Among 11 crystals that contain chromium, the one with a volume per atom of 11.82 Å³, within 0.20 Å³, was sought by calculating one candidate after another with PBE+U in VASP 6.6.1. For every candidate, the table below gives the mean atomic mass, which was known beforehand.

```
candidate   structure  mean atomic mass (u)
CrTl2CoF7        Imma                    59
Li4TiCr3O8       C2/m                    22
Cr2NiP2O10     P2_1/c                    26
Sr5Cr5O14       P-3m1                    38
CaCrBO4          Ccc2                    24
Na3V3CrO8        C2/m                    27
SrV2Cr2O8          P1                    32
EuCrSi3        P6_3mc                    58
NaCrIn2F6       Fm-3m                    42
MgCrF5           C2/c                    24
RbCrHgF6         Imma                    50
```

For crystals that contain chromium, previous results indicate that the volume per atom is mostly larger when the mean atomic mass is higher, and the search made use of this.

The first candidate is Li4TiCr3O8, whose volume per atom comes out as 9.25 Å³. To raise the value, the search moves to a higher mean atomic mass and takes Sr5Cr5O14 (38 u), which gives 13.58 Å³. A linear estimate from the two latest results places the target near a mean atomic mass of 31 u, so SrV2Cr2O8, whose mean atomic mass of 32 u is the closest among those remaining, is next. It gives 12.99 Å³. The value is too high, which points to a crystal with a lower mean atomic mass, and Cr2NiP2O10, whose mean atomic mass is 26 u, yields 11.36 Å³. A straight line through the last two results puts the target at a mean atomic mass of about 28 u. Of the candidates left, Na3V3CrO8 comes nearest, at 27 u, and it gives 11.48 Å³. Taken together, the results so far and the rule guiding the search place the sought crystal at a mean atomic mass between 27 u and 32 u. None of the untried candidates falls in that interval, so the search ends here without a match. The nearest result was that of Na3V3CrO8, at 11.48 Å³.